We search 12 crystals with the rock-salt structure for one with a density of 6.01 g/cm³, within 0.20 g/cm³. Each candidate is calculated separately with r2SCAN+rVV10 in VASP 6.6.1. For all candidates, the mean atomic mass is known in advance:

```
candidate  mean atomic mass (u)
ScSe                       62.0
YBi                       148.9
HfC                        95.3
YN                         51.5
MgSe                       51.6
LaP                        84.9
ZrSi                       59.7
YSe                        83.9
LaSe                      108.9
KF                         29.0
ScP                        38.0
ScSb                       83.4
```

Among crystals with the rock-salt structure, mean atomic mass and density mostly rise together: a higher mean atomic mass tends to mean a higher density. This guides our choice.

1. For LaSe, the first candidate, the density is 6.43 g/cm³.
2. This is too high, so we pick a crystal with a lower mean atomic mass: HfC, at 95.3 u. It gives 12.77 g/cm³.
3. This breaks the rule of thumb: HfC lands further from the target. The mean atomic mass is only a rough guide. The search goes on. Since the result is too high, the next candidate has a lower mean atomic mass: KF, at 29.0 u, giving 2.62 g/cm³.
4. A straight line through the last two results puts the target at a mean atomic mass of about 51.1 u. Of the remaining crystals, YN comes nearest (51.5 u). It gives 5.86 g/cm³.

This is the crystal we wanted. We stop here.